Calculations with r2SCAN in VASP are used to determine the share of S replaced by Te at which MgCd2S3 (Imm2) attains a volume per atom of 32.9 Å³, to within 0.5 Å³. Runs are possible at no settings other than 0, 33.3, 66.7, 83.3 and 100 %, so the question can be answered only to within the spacing of this set.

A first calculation at 0 % yields 24.4 Å³. The search began at an end of the available settings, where the result proved too low. With every remaining option on the opposite side, the natural next step was 33.3 %, and it produced 27.4 Å³. Drawing a straight line through the last two points, one expects the target near 94 %. The run at 100 %, the nearest setting to this, yields 34.7 Å³. The last two runs, joined by a straight line, suggest that the target is reached at about 84 %. We therefore take 83.3 %, the nearest setting, and obtain 32.7 Å³. The result falls within the tolerance of the target, and the search is complete after four runs.

All of these calculations are gathered in the table that follows, in the order in which they were performed.

| share replaced (%) | volume per atom (Å³) |
|---|---|
| 0 | 24.4 |
| 33.3 | 27.4 |
| 100 | 34.7 |
| 83.3 | 32.7 |